## How to screen crystals of space group Fm-3m for a target density

Using MACE-MPA-0 in MACE, we will calculate the density of 11 crystals of space group Fm-3m one by one until we find one at 4.96 g/cm³, allowing a deviation of 0.20 g/cm³.

The following table shows the mean atomic mass of each candidate, known in advance.

| candidate | mean atomic mass (u) |
|---|---|
| Ni3Pd | 70.62 |
| LiRePb2O6 | 70.35 |
| Sr2TaInO6 | 56.70 |
| NaCa2OsO6 | 38.94 |
| CsLaTa2O6 | 72.97 |
| AlNi3 | 50.77 |
| Ba2TaAsO6 | 62.65 |
| Ca6SnPbO2 | 59.84 |
| Sr2GaOsO6 | 53.12 |
| Ba2SnPbO6 | 69.66 |
| La2TiNiO6 | 48.04 |

Here a trend helps: among crystals of space group Fm-3m, a higher mean atomic mass mostly goes with a higher density, according to earlier results. This guides which candidate to try next.

Starting with Ba2SnPbO6, the calculation yields 7.45 g/cm³. That is too high, so next is a crystal with a lower mean atomic mass: Sr2GaOsO6, at 53.12 u. It gives 7.08 g/cm³. The value lies above the target. A crystal with a lower mean atomic mass is therefore next: La2TiNiO6, whose mean atomic mass is 48.04 u. It gives 6.54 g/cm³. Because the result is too high, we choose NaCa2OsO6, whose mean atomic mass of 38.94 u is lower. Its result is 4.96 g/cm³. Here we have found the crystal we wanted, after four runs.